# Candidate search for a given density of states near the Fermi level among films that contain zinc

Target: a density of states near the Fermi level of 0.159 states/eV per atom, within 0.030 states/eV per atom, among 11 films that contain zinc. Candidates are calculated one at a time with PBEsol in the unnamed code. The table below lists the mean nearest-neighbour distance of every candidate, taken from earlier calculations.

```
candidate	crystal structure	film	mean nearest-neighbour distance (Å)
Zn2AgRu(100)	–	7 Å, Ag at the surface	2.5825
ZnAl5Pd6(110)	–	10 Å, Zn at the surface	2.5142
Hf4ZnAu(110)	–	9 Å, Zn at the surface	2.8720
ZnAl4Ni(100)	I422	12.1 Å	2.4426
ZnAl3C3(11-20)	R3m	5.1 Å	1.8921
ZnPdRuPb(110)	P4mm	6.8 Å	2.6178
Li3ZnGa2(010)	–	9 Å, Zn at the surface	2.6236
MgZnCuP2(11-20)	–	8 Å, Cu at the surface	2.3568
LaMg2Zn2(100)	I4/mmm	4.3 Å	2.7091
LiZn2Ru(100)	–	7 Å, Li at the surface	2.5244
Th2ZnCu3(10-11)	–	10 Å, Zn at the surface	2.6406
```

The choice relies on earlier results for films that contain zinc: where the mean nearest-neighbour distance is larger, the density of states near the Fermi level is mostly higher. ZnAl5Pd6(110) is calculated first: 0.334 states/eV per atom. Too high. Next is MgZnCuP2(11-20), with the smaller mean nearest-neighbour distance of 2.3568 Å, giving 0.403 states/eV per atom. MgZnCuP2(11-20) moves the value away from the target. The rule of thumb fails here, and mean nearest-neighbour distance is not the only factor. The search continues. A candidate with a smaller mean nearest-neighbour distance should bring the value down. The next one is ZnAl3C3(11-20), whose mean nearest-neighbour distance is 1.8921 Å, and it gives 0.168 states/eV per atom. With a target of 0.159 states/eV per atom, this crystal meets the criterion, and no further crystals are needed.